This search goes through 11 crystals that contain selenium, calculating the minimum direct gap of each in turn with HSE06 in VASP 6.6.1, until one reaches 1.398 eV within 0.100 eV. All crystal structures had been relaxed with PBEsol before these calculations. Known values of mean atomic mass for the candidates are as follows.

```
candidate           mean atomic mass (u)
Mg5TeSe4 (Imm2)                     56.5
La4SeSO4 (P2/m)                     73.1
Pb3Te2Se (P3m1)                    159.3
Cs4TiSe4 (P-43m)                    99.5
MgCd2Hg3Se6 (P3m1)                 110.4
GePb4TeSe4 (R3m)                   134.5
ZnCd3TeSe3 (P3m1)                   95.9
ZnHgSe2 (R3m)                      106.0
YInSeS (R3m)                        78.7
Pb3Te2Se (P-3m1)                   159.3
VCu3Se4 (P-43m)                     69.7
```

The choice is guided by earlier results for crystals that contain selenium: where the mean atomic mass is higher, the minimum direct gap is mostly smaller.

1. With VCu3Se4 as the starting point, the result is 2.144 eV.
2. Since the result exceeds the target, ZnCd3TeSe3 follows, with a higher mean atomic mass of 95.9 u, and yields 1.522 eV.
3. Drawing a straight line through the last two points suggests a mean atomic mass of roughly 101.1 u, so Cs4TiSe4 (99.5 u) is next. It gives 3.198 eV.
4. Contrary to the rule of thumb, Cs4TiSe4 takes the result away from the target, showing that mean atomic mass is not the whole story. Searching continues. Since the result exceeds the target, Pb3Te2Se (P3m1) follows, with a higher mean atomic mass of 159.3 u, and yields 1.329 eV.

With a result matching 1.398 eV, this crystal is the one looked for. It took four runs.